We want the biaxial strain in the (001) plane at which the band gap of Sr2SnO4 (I4/mmm) reaches 2.610 eV, within 0.008 eV. PBEsol+D3 calculations in SIESTA 5.4.2 answer this. The crystal structures come from an earlier relaxation with PBEsol. The runs exist for -0.5, 0, +0.5 and +1 %, and for no other settings.

At 0 % the calculation gives 2.662 eV.
This is above the target. We do not yet know the direction, so a second run at −0.5 % follows. It yields 2.719 eV.
The linear estimate from the last two runs is about +0.46 %. The nearest setting we can use is +0.5 %. The result is 2.607 eV.
This is close enough. We end the search here.